### The mean nearest-neighbour distance of ZrSi (Pnma) as a function of biaxial strain in the (010) plane

I looked for the biaxial strain in the (010) plane at which ZrSi (Pnma) has a mean nearest-neighbour distance of 2.6090 Å, allowing 0.0003 Å either way, and used PBE in VASP for every run. The settings are limited to -1.5, -0.75, 0, +0.75 and +1.5 %, so any run has to use one of them.

At 0 %, the first run gave 2.6099 Å. At this point the result was too high. It is known that stretching a crystal usually moves its atoms apart, and that told me which side to search on. The next setting was -1.5 %, with a result of 2.6025 Å. Since the target falls between the runs at -1.5 % and 0 %, I chose -0.75 %, between the two. It gave 2.6083 Å. No setting met the tolerance. The target of 2.6090 Å lies between the results for -0.75 % and 0 %, which are neighbouring settings, but neither result is close enough. The closer of the two is -0.75 %, at 2.6083 Å. A straight line between the two results reaches the target at about -0.42 %.